### Step by step: choosing the share of Se replaced by S for a wanted density in NbPSe (Immm)

In this example, the question is at which share of Se replaced by S the density of NbPSe (Immm) reaches 6.08 g/cm³, within 0.06 g/cm³. To answer it, we run calculations with PBEsol in the unnamed plane-wave code. You cannot pick any value you like here. Runs are possible at 0, 25, 50, 75 and 100 %, and at no other settings.

To begin, a run at 25 % yields 6.32 g/cm³.

Too high so far. One run is not enough to tell the direction, so the next calculation is at 50 %, giving 6.04 g/cm³.

We are now within the tolerance, which ends the search after two runs.